For TiO2 (I4_1/amd), which share of Ti replaced by Sn gives a mean nearest-neighbour distance of 2.015 Å within 0.003 Å? Calculations with PET-OMat-S in UPET answer this. Runs are possible at 0, 25, 50, 75 and 100 % only.

Run 1 at 25 % gives 1.955 Å. Too low. The direction is not yet known. A probe at 50 % gives 2.006 Å. Moving the right way, but not yet there. Next run: 75 %. It gives 2.021 Å. No setting meets the tolerance. The target 2.015 Å lies between the results for 50 % and 75 %, two neighbouring settings. Neither is close enough. The nearest is 75 %, with 2.021 Å. A straight line between the two results reaches the target at about 65 %.